Using PET-MAD-S 1.6 in UPET, we look for the biaxial strain in the (100) plane that gives CuInS2 (I-42d) a density of 4.804 g/cm³, within 0.005 g/cm³. We are restricted to the settings -3, -2, -1 and 0 %, since these are the only ones for which calculations can be run.

The first run, at 0 %, gives 4.746 g/cm³. The value so far is too low. Since stretching a crystal usually lowers its density, the next setting lies on the side that corrects this, and it is -2 %. It gives 4.803 g/cm³. This lies within the tolerance of the target, so the search ends after two runs.